At which pressure does the lattice parameter c of Al3GaAu2 (Pmmm) come to 7.75 Å, within 0.01 Å? I tried to answer this with PET-OMAD-S calculations in UPET 0.3.1. I could only run the calculations at 0, 3, 6 and 9 GPa, so the answer has to come from those settings.

I began with 0 GPa, which gives 7.94 Å. So far the value was too high. It is well established that pressure usually shortens the lattice parameters, so the next setting to try was 3 GPa, and it gave 7.84 Å.

Drawing a straight line through the last two results, I expect the target near 5.7 GPa. I ran the closest available setting, 6 GPa, and got 7.75 Å. Since this is within the tolerance, there was no need for another run.